Exercise: at which pressure does the Fermi velocity of AlRu (CsCl type) reach 5.645 ×10⁵ m/s, within 0.020 ×10⁵ m/s? We answer this with PBE calculations in Quantum ESPRESSO 7.5. Consider only 0, 3, 6 and 12 GPa, since runs at any other setting are not possible here.

The first run, at 0 GPa, gives 5.463 ×10⁵ m/s. The first value is too low, and it was obtained at an end of the range. Only one direction is left. Setting 6 GPa gives 5.641 ×10⁵ m/s. This meets the target of 5.645 ×10⁵ m/s within the tolerance. The search ends after two runs.